Matching a desired formation energy across crystals that contain thallium

Among 9 crystals that contain thallium, we searched for one with a formation energy of -0.21 eV/atom, within 0.03 eV/atom, calculating one candidate at a time with UPET at the PET-OMAD-S level.

From earlier calculations, the volume per atom is available for all candidates. These values are listed below.

| candidate | structure | volume per atom (Å³) |
|---|---|---|
| Tl3SbSe3 | R3m | 28.8 |
| LuYTl6 | P4/mmm | 25.4 |
| SrTl | CsCl type | 32.7 |
| TlCu4Se3 | P4/mmm | 18.6 |
| Li2TlBiCl6 | Fm-3m | 35.1 |
| Cs2ScTlCl6 | P4/mmm | 32.2 |
| TlBiTeSe | R3m | 31.1 |
| Al7Tl | R-3m | 18.2 |
| Y2TlAg | Heusler | 24.6 |

For crystals that contain thallium, earlier results indicate that the formation energy is mostly lower where the volume per atom is larger. We use this to guide the choice.

The first candidate is Li2TlBiCl6, with a calculated formation energy of -1.00 eV/atom.

As the result is too low, Y2TlAg was taken next because of its smaller volume per atom, 24.6 Å³, and it gives -0.42 eV/atom.

The value lies below the target, and the next candidate, TlCu4Se3, has a smaller volume per atom of 18.6 Å³. It yields -0.16 eV/atom.

The search therefore concludes without finding a suitable crystal. According to the guiding rule and the values obtained so far, the volume per atom of the wanted crystal should lie between 18.6 Å³ and 24.6 Å³, but every untried candidate lies outside this window. The nearest value, -0.16 eV/atom, was found for TlCu4Se3.